## Adjusting biaxial strain in the (0001) plane to reach a set mean nearest-neighbour distance in Ga2SeS (P6_3mc)

For Ga2SeS (P6_3mc), the biaxial strain in the (0001) plane was sought at which the mean nearest-neighbour distance equalled 2.380 Å to within 0.001 Å. The runs used PBEsol+D3(BJ) in GPAW 26.7.0. Only the settings -1.5, -1, -0.5 and 0 % were available for the runs.

The first run, at 0 %, gave 2.393 Å. The current value was too high, and stretching a crystal usually moves its atoms apart. Accordingly, -1 % was chosen as the next setting. Its run gave 2.385 Å. A straight line through the last two runs reached the target at about -1.62 %. The nearest setting available was -1.5 %, which gave 2.380 Å. The result lay close enough to the target of 2.380 Å, so the search stopped here.